Lattice parameter c of Sc2V2CuPt (P4/mmm) as a function of pressure

The target is a lattice parameter c of 10.1035 Å for Sc2V2CuPt (P4/mmm), within 0.0200 Å. The setting to vary is the pressure. Each run uses PBEsol in VASP. Runs are possible only at 0, 4, 8 and 12 GPa.

Start at 0 GPa. The result is 10.2301 Å. At this point the value is too high. The next setting follows from a known fact: pressure usually shortens the lattice parameters. So we take 8 GPa. This gives 10.0175 Å. Draw a straight line through the last two results. It meets the target near 4.8 GPa. So the next run is at 4 GPa, which gives 10.1164 Å. This meets the target 10.1035 Å. No further runs are needed.